Using GPAW 26.7.0 with GLLB-SC, we calculate the effective electron mass of 12 crystals of four elements, one at a time, until one reaches 0.101 mₑ within 0.009 mₑ. We used structures previously relaxed at the r2SCAN level.

Earlier calculations give the band gap of each candidate, listed below.

```
candidate           band gap (eV)
Zn2Cd2SeS3 (P3m1)             2.3
Cd6TeSe4S (Cm)                1.1
Be2SiSnP4 (I-4)               1.6
ZnPbSeS (Pmm2)                1.2
ZnCd3Te2Se2 (Cm)              1.1
BaSrHgP2 (Cmc2_1)             1.1
Si4GePbN8 (Pm)                3.0
Mg2Cd4Se3S3 (P3m1)            2.2
Mg2SiGeN4 (Pc)                5.8
MgCd2Se2S (P2_1)              2.9
Al3In2BN6 (Cm)                2.8
ScAlGa2N4 (Pm)                4.5
```

Earlier results for crystals of four elements show that those with a larger band gap mostly have a larger effective electron mass, which guides our choice among them. The first candidate is Mg2Cd4Se3S3, with an effective electron mass of 0.193 mₑ. The result is above the target. Next is ZnPbSeS, with a smaller band gap of 1.2 eV, giving 0.340 mₑ. The result for ZnPbSeS moved away from the target, against the rule of thumb, so the band gap is not all that counts. We continue the search. To bring the value down, the search moves to a smaller band gap and takes Cd6TeSe4S (1.1 eV), which gives 0.103 mₑ. This is the crystal we were after, which completes the search.